# Screening crystals of space group P3m1 that contain nitrogen by minimum direct gap

We look for the crystal among 12 crystals of space group P3m1 that contain nitrogen whose minimum direct gap is 2.6 eV, within 0.2 eV, and calculate the minimum direct gap of one candidate at a time with G0W0@PBE in VASP. Before these calculations, the crystal structures had been relaxed with r2SCAN.

We already know the mean atomic mass of every candidate and list it below.

| candidate | mean atomic mass (u) |
|---|---|
| AlIn3N4 | 53 |
| Al5InN6 | 28 |
| ScAlBN3 | 21 |
| Ga2InBN4 | 40 |
| AlBN2 | 16 |
| Al5BN6 | 19 |
| Ga3InN4 | 48 |
| Ga3AlN4 | 37 |
| MgSiN2 | 20 |
| B2PN | 17 |
| Ga3AsN4 | 43 |
| InBN2 | 38 |

The choice follows a trend from earlier results for crystals of space group P3m1 that contain nitrogen: those with a higher mean atomic mass mostly have a smaller minimum direct gap. A calculation for Ga3InN4, the first candidate, yields 1.5 eV. Too low, so we pick a crystal with a lower mean atomic mass. The choice is InBN2, at 38 u, which gives 1.6 eV. The value lies below the target, and Al5InN6, with a lower mean atomic mass of 28 u, comes next. The calculation yields 2.7 eV. This matches the target of 2.6 eV, and the search stops after three runs.